One of 13 crystals with the fcc structure is wanted whose Fermi velocity is 13.8 ×10⁵ m/s within 0.4 ×10⁵ m/s. The Fermi velocity comes from rSCAN runs in GPAW 26.7.0, one crystal per run. The volume per atom of each candidate is known from earlier calculations:

| candidate | volume per atom (Å³) |
|---|---|
| Ti | 17.20 |
| Cu | 11.47 |
| Co | 10.82 |
| Pd | 14.99 |
| Nb | 18.58 |
| Ta | 18.63 |
| Pt | 15.36 |
| Rh | 13.86 |
| W | 16.18 |
| Au | 17.74 |
| In | 26.18 |
| Ag | 17.30 |
| Ni | 10.53 |

The volume per atom serves as a guide here, since earlier results for crystals with the fcc structure show that a larger volume per atom mostly comes with a higher Fermi velocity.

The first candidate is Co, with a Fermi velocity of 5.2 ×10⁵ m/s.

Too low, so next comes a crystal with a larger volume per atom: Nb, at 18.58 Å³. It gives 5.2 ×10⁵ m/s.

Below the target. Next is In, whose volume per atom is larger at 26.18 Å³, with a result of 15.1 ×10⁵ m/s.

Since that is too high, Ta, with a smaller volume per atom of 18.63 Å³, is next. Result: 5.9 ×10⁵ m/s.

No crystal was found. Judging by the results and the search rule, the volume per atom should lie between 18.63 Å³ and 26.18 Å³, yet every remaining candidate falls outside this interval. Closest was In, with 15.1 ×10⁵ m/s.